**Finding a target formation energy among crystals of the NiAs type that contain tellurium**

Which of 8 crystals of the NiAs type that contain tellurium has a formation energy of -0.374 eV/atom, within 0.030 eV/atom? We calculate the formation energy for one candidate at a time, with SevenNet-l3i5 in SevenNet.

The mean nearest-neighbour distance of every candidate is known from earlier calculations. Here they are.

| candidate | mean nearest-neighbour distance (Å) |
|---|---|
| PtTe | 2.8387 |
| NiTe | 2.6534 |
| CoTe | 2.6166 |
| FeTe | 2.6074 |
| ZrTe | 2.9383 |
| MgTe | 2.9907 |
| CrTe | 2.8598 |
| PdTe | 2.8261 |

Earlier results hold a useful hint for crystals of the NiAs type that contain tellurium. Those with a larger mean nearest-neighbour distance tend to have a lower formation energy. So the mean nearest-neighbour distance guides the search.

1. First we calculate FeTe. Its formation energy is -0.003 eV/atom.
2. This is too high. So we pick a crystal with a larger mean nearest-neighbour distance: PdTe, with 2.8261 Å. It gives -0.368 eV/atom.

The result is close enough to -0.374 eV/atom, and the search stops here.